## Locating a crystal with a given density among crystals of three elements

Which of 10 crystals of three elements has a density of 5.2 g/cm³, to within 0.3 g/cm³? The density is calculated for one candidate at a time, with PBE in the unnamed plane-wave code. We already know the mean atomic mass of all the candidates. The values are listed below.

| candidate | structure | mean atomic mass (u) |
|---|---|---|
| Ge3SnTe4 | P4/mmm | 105.9 |
| KHfO2 | P-6m2 | 62.4 |
| ZnIn2Cl4 | I4/mmm | 62.4 |
| Mg5ZrN2 | P4/mmm | 30.1 |
| RbTlS | R3m | 107.3 |
| Mg3NbO2 | P-6m2 | 33.0 |
| Hf3Ta2F | P4/mmm | 152.7 |
| Al4CoRu3 | Im-3m | 58.8 |
| PdPt3Si | Pm-3m | 143.9 |
| MgSnO2 | P4/mmm | 43.8 |

In earlier results for crystals of three elements, crystals with a higher mean atomic mass have usually had a higher density. The search makes use of this trend.

First, Hf3Ta2F is calculated, giving a density of 13.4 g/cm³. Since the value is too high, we try Al4CoRu3, whose mean atomic mass is lower at 58.8 u. The result is 7.4 g/cm³. The result is above the target, so we move to a crystal with a lower mean atomic mass. We choose Mg3NbO2 (33.0 u), which gives 2.3 g/cm³. A straight line through the last two results puts the target at a mean atomic mass of about 47.7 u. Of the remaining candidates, MgSnO2 comes nearest (43.8 u), and it gives 5.3 g/cm³. This is the crystal we were looking for, so the search stops here.